## Screening crystals of four elements for a target effective hole mass

Which of 13 crystals of four elements has an effective hole mass of 0.44 mₑ, to within 0.07 mₑ? To answer this, candidates are calculated one after another with PBE+rVV10L, using VASP. All calculations start from structures that had previously been relaxed with PBEsol. The table below records the band gap of the candidates, taken from earlier calculations.

```
candidate	structure	band gap (eV)
Cd2SiGeO6	R-3	1.859
Ti2SnPbO6	P4/mmm	1.002
Mg3ZnCd4Te8	I-4m2	1.250
Y2TaNbO8	C2	3.624
MgCd5Se3S3	P3m1	0.740
BeCd5Se3S3	P3m1	0.645
In2SiGeO7	Cm	2.451
MgZn3Cd4Te8	I-4m2	0.976
ZnCd5Se3S3	P3m1	0.618
BeCdSeS	R3m	1.113
RbYCdAs2	Cmc2_1	0.812
Zn2GaCuS4	I-42m	1.345
Sr3ScNbO7	I4mm	0.435
```

The choice among the candidates draws on earlier results for crystals of four elements, in which those with a larger band gap mostly also have a larger effective hole mass.

1. The search started from MgCd5Se3S3, for which the calculated effective hole mass is 0.31 mₑ.
2. Since the value falls short of the target, the next candidate was chosen with a larger band gap. This is MgZn3Cd4Te8, at 0.976 eV, and the result was 0.19 mₑ.
3. Contrary to the guiding tendency, MgZn3Cd4Te8 led away from the target, which suggests that factors other than band gap play a part. Further candidates are examined below. Since the value falls short of the target, the next candidate was chosen with a larger band gap. This is Mg3ZnCd4Te8, at 1.250 eV, and the result was 0.24 mₑ.
4. Joining the last two results by a straight line gives a band gap of about 2.346 eV for the target. Among those left, In2SiGeO7 (2.451 eV) is nearest, and its result was 1.98 mₑ.
5. The last two results, taken on a straight line, point to a band gap of approximately 1.388 eV. This is best matched among the remaining crystals by Zn2GaCuS4, with 1.345 eV. The result was 0.43 mₑ.

This identifies the crystal sought, and no further candidates need to be examined.